Our task is to find the share of Bi replaced by Sb that brings the maximum gap near the Fermi level of AlBiO3 (R3c) to 2.758 eV, within 0.009 eV. Each trial is a calculation with LDA, run in CP2K. A different method, HSE06, was used to relax the structures first. Only a fixed set of settings can be run: 0, 7.14, 12.5 and 25 %.

At 25 %, the starting point, the value comes out as 2.578 eV.

The opening run, at one extreme of the settings, fell short of the target. Because of this, only settings on one side are left. We try 12.5 % next and obtain 2.622 eV.

We moved in the right direction, but not far enough. So we continue to 7.14 %, which gives 2.702 eV.

A straight line through the last two runs reaches the target at about 3.4 %. The nearest available setting is 0 %, which gives 2.753 eV.

The run at 0 % gives 2.753 eV, which is close enough to 2.758 eV. The search ends after four runs.

For reference, all of these runs are collected in the table that follows. They appear in the order in which they were carried out.

```
share replaced (%)	max. gap near the Fermi level (eV)
25	2.578
12.5	2.622
7.14	2.702
0	2.753
```